Which of 12 crystals that contain indium has an effective hole mass of 2.088 mₑ, within 0.050 mₑ? I calculate the effective hole mass with LDA in CP2K 2026.2, one candidate at a time. The crystal structures had been relaxed with PBE before these calculations.

For each candidate, the band gap is available from earlier calculations:

| candidate | band gap (eV) |
|---|---|
| Al3In4BN8 (Cm) | 0.76 |
| Al2GaIn4P7 (R3m) | 0.52 |
| Ga3InP4 (R3m) | 0.62 |
| Y2Al3In3N8 (Cmm2) | 1.06 |
| ScAl3In4N8 (Cm) | 0.99 |
| Sc2GaInO6 (R3) | 2.92 |
| AlGa2In3N6 (Cm) | 0.55 |
| Al5Ga2InN8 (P-42m) | 2.42 |
| Y4ScInN6 (Cm) | 0.55 |
| Sc4InN5 (C2/m) | 0.66 |
| InBiTeS2 (Imm2) | 1.05 |
| Al4GaIn2P7 (Imm2) | 1.27 |

In earlier results for crystals that contain indium, the effective hole mass mostly rises with the band gap, so a larger band gap points to a larger effective hole mass. I picked candidates on that basis.

The first candidate is Ga3InP4, with an effective hole mass of 0.162 mₑ. To bring the value up, I pick Sc2GaInO6, with a larger band gap (2.92 eV), and get 2.109 mₑ. It matches the target of 2.088 mₑ, so the search ends with this crystal.